# Finding the share of Te replaced by Se that gives SrTe (rock salt) the wanted density

This memo tracks a search on SrTe (rock salt). The share of Te replaced by Se is varied until the density is 4.644 g/cm³ within 0.020 g/cm³. All runs use PBE in CP2K. Runs are possible at 0, 25, 50, 75 and 100 % only.

Start at 0 %. Result: 4.743 g/cm³. Too high on the first run, which used an end setting. The remaining settings all lie on one side. Next: 50 %. Result: 4.546 g/cm³.

A straight line through the last two runs reaches the target at about 25 %. The nearest available setting is 25 %. It gives 4.643 g/cm³. This is within the tolerance. The search ends after three runs.